# Screening crystals that contain titanium for a target minimum direct gap

Among 9 crystals that contain titanium, the one with a minimum direct gap of 2.8 eV, within 0.1 eV, was sought by calculating one candidate after another with MS2 in GPAW.

Previous calculations supply the mean nearest-neighbour distance for all candidates, listed in the table that follows.

| candidate | structure | mean nearest-neighbour distance (Å) |
|---|---|---|
| TiMnIrGe | F-43m | 2.582 |
| TiRhAs | half-Heusler | 2.532 |
| CaTiO3 | cubic perovskite | 2.092 |
| TiC | zinc blende | 2.043 |
| CaTiSO2 | P4/mmm | 2.204 |
| TiNiSn | half-Heusler | 2.544 |
| BaTiO3 | cubic perovskite | 2.166 |
| TiO2 | P3_221 | 1.817 |
| SrTiO3 | cubic perovskite | 2.120 |

Since earlier results for crystals that contain titanium mostly pair a larger mean nearest-neighbour distance with a smaller minimum direct gap, candidates were chosen with this in mind.

The first candidate is TiO2, whose minimum direct gap comes out as 4.0 eV. Being too high, the result leads to SrTiO3, a candidate with a larger mean nearest-neighbour distance of 2.120 Å. Its calculation gives 2.6 eV. Drawing a straight line through the last two points gives a mean nearest-neighbour distance of roughly 2.077 Å for the target, and the nearest remaining candidate, CaTiO3 (2.092 Å), yields 2.8 eV. This is the crystal that was sought, and the search ends here.